Crystals of two elements: screening by formation energy

Goal: which of 16 crystals of two elements has a formation energy of -2.31 eV/atom, within 0.10 eV/atom? Formation energy calculated one candidate at a time, with PBE in ABINIT.

Mean nearest-neighbour distance of the candidates, from earlier calculations:

```
candidate         mean nearest-neighbour distance (Å)
Ti2C (R-3m)                                    2.1157
In3Ag (P-6m2)                                  3.0903
TaNb (CsCl type)                               2.8713
ZrTa (P4/mmm)                                  2.9205
In2O3 (Pnma)                                   2.1391
Pt2Si3 (P-3m1)                                 2.4927
BeO (rock salt)                                1.8216
Al2Cd (I4/mmm)                                 2.8911
SiGe (P3m1)                                    2.4166
TaAl3 (I4/mmm)                                 2.7274
HfNb5 (P2/m)                                   2.8457
YNb (R-3m)                                     3.2104
Na2Pb7 (P-3m1)                                 3.3893
HfOs (CsCl type)                               2.8195
LiAu (NiAs type)                               2.6921
SiO2 (P3_121)                                  1.6238
```

Earlier results on crystals of two elements: mean nearest-neighbour distance and formation energy mostly rise together. A larger mean nearest-neighbour distance usually means a higher formation energy. This guides which candidate to try.

First candidate: Al2Cd. Formation energy: 0.11 eV/atom. Too high. Next comes SiO2, whose mean nearest-neighbour distance is smaller at 1.6238 Å. Its result is -2.76 eV/atom. Linear estimate for mean nearest-neighbour distance: 1.8225 Å. BeO is closest among those left, with 1.8216 Å. Value -2.26 eV/atom. This crystal is the one we wanted. Search done after three runs.